The search covers 12 films that contain germanium. Ionisation energy is calculated successively with PBEsol in GPAW until a value within 0.100 eV of 6.014 eV is found.

The mean nearest-neighbour distance of each candidate is known from earlier calculations:

```
candidate         crystal structure                              film  mean nearest-neighbour distance (Å)
CaGe2(11-20)                 P6_3mc                             8.0 Å                               2.6388
GeTe(11-20)                     R3m                            22.9 Å                               2.7731
ZrPtGe(110)            half-Heusler                             4.3 Å                               2.5487
GePb3C2(11-20)                 P3m1                             7.8 Å                               2.2950
ZnGeP2(110)                   I-42d                             3.8 Å                               2.2599
Ge4Te2SeS(010)                   Cm                             6.0 Å                               2.5233
Ge4SnTe3Se2(010)                 Cm                             6.2 Å                               2.6183
Cu2GeS3(010)                     Cc                            11.1 Å                               2.2363
MgGeSb2(11-20)                 P3m1                             4.4 Å                               2.5952
GeSnTe2(010)                     Cm                             6.4 Å                               2.7532
TiGe2O6(001)                     C2                            17.3 Å                               1.7683
Ge3F(111)                         –  10 Å, H-capped, F at the surface                               2.1024
```

Trend used for selection, valid for films that contain germanium: a larger mean nearest-neighbour distance usually goes with a lower ionisation energy, according to earlier results. The first candidate is CaGe2(11-20). Its ionisation energy is 4.201 eV. The result falls short of the target. The next choice, Cu2GeS3(010), has a smaller mean nearest-neighbour distance of 2.2363 Å and gives 5.071 eV. Fitting a straight line to the last two points gives a mean nearest-neighbour distance of about 1.8000 Å. TiGe2O6(001), at 1.7683 Å, is the nearest match left. It yields 8.215 eV. Linear estimate from the last two results: mean nearest-neighbour distance ≈ 2.0959 Å. Nearest remaining candidate: Ge3F(111) (2.1024 Å), result 7.071 eV. The search ended without a match. Based on the results so far and the rule that guided the search, the wanted crystal should have a mean nearest-neighbour distance between 2.1024 Å and 2.2363 Å. None of the untried candidates lies in that range. The closest result was that of Cu2GeS3(010), at 5.071 eV.